Picking, from crystals of three elements, a crystal with a chosen density

Suppose a density of 5.260 g/cm³ is required, within 0.200 g/cm³. Which of 10 crystals of three elements provides it? We calculate candidates one at a time, using the unnamed plane-wave code with PBE+D3(BJ). The candidates, with their known mean atomic mass, are:

| candidate | structure | mean atomic mass (u) |
|---|---|---|
| W2Se3O3 | Cmm2 | 81.57 |
| Cu2WS4 | P-42m | 62.74 |
| PtSeS | P3m1 | 102.04 |
| AlP3N4 | Imm2 | 21.99 |
| AlB7N8 | P-6m2 | 13.42 |
| W2S3O3 | Cmm2 | 63.98 |
| Ca3PbI8 | P-3m1 | 111.89 |
| Nb2SnS6 | P-3m1 | 55.21 |
| W2SeS3 | P3m1 | 90.47 |
| K2AuF5 | Cmcm | 46.27 |

Since earlier results for crystals of three elements show that a higher mean atomic mass mostly comes with a higher density, the mean atomic mass serves as a guide.

To start, we take W2SeS3, which gives 8.350 g/cm³. To bring the value down, K2AuF5 is calculated (mean atomic mass 46.27 u, lower): 3.368 g/cm³. From a linear estimate, the target corresponds to a mean atomic mass near 63.06 u. The closest remaining crystal is Cu2WS4, at 62.74 u, and its result is 4.976 g/cm³. Next, a linear estimate gives a mean atomic mass of about 65.65 u, and W2S3O3, with 63.98 u, is the closest candidate left. It gives 4.733 g/cm³. For W2S3O3, the outcome runs against the tendency, so mean atomic mass does not account for everything. The search goes on. To bring the value up, the next candidate has a higher mean atomic mass: W2Se3O3 (81.57 u). It returns 5.331 g/cm³. This is the crystal we were looking for, so the search ends.